Calculations with PBEsol in VASP search 12 crystals of space group Pm for an effective hole mass of 0.9 mₑ, within 0.1 mₑ. One candidate is calculated at a time.

The table lists the candidates with their minimum direct gap. The values come from earlier calculations.

```
candidate	minimum direct gap (eV)
YGaIn2N4	0.7
ZnCd3SeS3	1.1
LaYH2O4	4.0
HfMoO5	0.8
Al4Ga2As3P3	1.3
Sc3Ga3In2N8	1.3
ScAlN2	0.6
ZrSnPb2O6	2.6
Y3GaN4	1.2
BaZr2PbO6	3.5
Zn4Te2SeS	0.3
Zn3HgSe4	0.4
```

The search was guided by earlier results for crystals of space group Pm. In these, the effective hole mass is mostly larger where the minimum direct gap is larger.

The search starts with Zn3HgSe4. The result is 0.1 mₑ. The value is too low. The search moves to a larger minimum direct gap. Al4Ga2As3P3, with 1.3 eV, gives 0.2 mₑ. This is too low. A crystal with a larger minimum direct gap is next. This is ZrSnPb2O6, with a minimum direct gap of 2.6 eV. It gives 0.9 mₑ. The crystal meets the condition. The search took three runs.